### Strain along [1-100] under uniaxial stress required for a given static permittivity of LaGaO3 (R-3c)

Calculations with r2SCAN in the unnamed code are used to find the strain along [1-100] under uniaxial stress that gives LaGaO3 (R-3c) a static permittivity of 31.8, with a tolerance of 0.1. Runs are available at 0, +1.2, +2.4 and +3.6 % and at no intermediate or further settings.

The first run, at 0 %, gives 30.7. The first run used a setting at one end of the available range, and the result was too low. Only settings on one side are therefore left, and +1.2 % was run next. It gave 31.0. From the last two runs, a linear estimate gives roughly +4.4 %. The next run is therefore at +3.6 %, the nearest possible setting, and gives 32.9. The straight line through the two most recent results crosses the target at about +2.2 %. At +2.4 %, the nearest setting available, the result is 31.8. This meets the target within the tolerance. The search stops here, with four runs made in total.